### Matching a required change in volume per atom across point defects in crystals that contain platinum

To determine which of 11 point defects in crystals that contain platinum has a change in volume per atom of 1.3 % (tolerance 0.1 %), successive PBEsol calculations were performed in the unnamed code, one candidate at a time.

For reference, the previously calculated distance to the site's neighbours of each candidate is given in the table.

| candidate | crystal structure | defect | mean distance to neighbours (Å) |
|---|---|---|---|
| BaPtSi3 | I4mm | Ag-doped, cell of 25 atoms | 2.594 |
| Al3Pt2 | P-3m1 | Zn-doped, cell of 45 atoms | 2.796 |
| Pt5Rh3 | I4/mmm | Zn-doped, cell of 32 atoms | 2.706 |
| Rb2PtCl6 | Fm-3m | K-doped, cell of 36 atoms | 3.470 |
| Pt | fcc | Mo-doped, cell of 27 atoms | 2.731 |
| ThLaPt4Si4 | Cmmm | Al-doped, cell of 30 atoms | 2.528 |
| CoPtO2 | R-3m | F-doped, cell of 28 atoms | 2.008 |
| Pt3Rh | Cu3Au type | 16.7% Pd | 2.742 |
| Co13Pt3 | P-6m2 | Ga-doped, cell of 48 atoms | 2.545 |
| CoPtSiGe | Pmc2_1 | Ni-doped, cell of 32 atoms | 2.550 |
| Ti3PtSi4 | Pm | Ta-doped, cell of 32 atoms | 2.642 |

Among point defects in crystals that contain platinum, earlier results show that a larger distance to the site's neighbours generally goes with a smaller change in volume per atom. This trend guided the choice of candidates.

The search started with Pt3Rh with 16.7% Pd, yielding -0.5 %. With the result below the target, the search moved to F-doped CoPtO2, whose distance to the site's neighbours is smaller at 2.008 Å, and obtained 1.3 %. As the value lies within the tolerance, this is the crystal sought, found after two runs.